Films that contain magnesium screened by ionisation energy

This search looked for a crystal among 9 films that contain magnesium whose ionisation energy came to 6.1 eV within 0.1 eV, calculating each candidate in turn with HSE06 in the unnamed code.

Before the search, the band gap of each candidate was known from earlier calculations. The values were these.

| candidate | crystal structure | film | band gap (eV) |
|---|---|---|---|
| MgHgTe2(110) | I-42d | 9.1 Å | 2.20 |
| Mg2CdHgTe4(11-20) | P3m1 | 4.6 Å | 3.00 |
| MgGeO3(10-11) | R-3 | 4.1 Å | 4.45 |
| Mg4VO5(001) | I4/m | 4.2 Å | 1.46 |
| Mg2V2O7(110) | C2/m | 5.0 Å | 4.55 |
| MgHgS2(010) | Cm | 4.1 Å | 3.14 |
| MgAg2GeTe4(100) | I-42m | 9.5 Å | 0.90 |
| BaMg2As2(11-20) | P-3m1 | 8.9 Å | 1.90 |
| Mg3N2(11-20) | R-3c | 8.1 Å | 1.26 |

The choice of candidates followed earlier results for films that contain magnesium, in which a larger band gap mostly came with a higher ionisation energy.

First, MgHgS2(010) was calculated, giving 6.7 eV.

This was too high, so a crystal with a smaller band gap came next: MgHgTe2(110), with 2.20 eV. It gave 5.9 eV.

This was too low, so a crystal with a larger band gap came next: Mg2CdHgTe4(11-20), with 3.00 eV. It gave 6.1 eV.

The result matched the target of 6.1 eV within the tolerance, so this crystal was the one sought.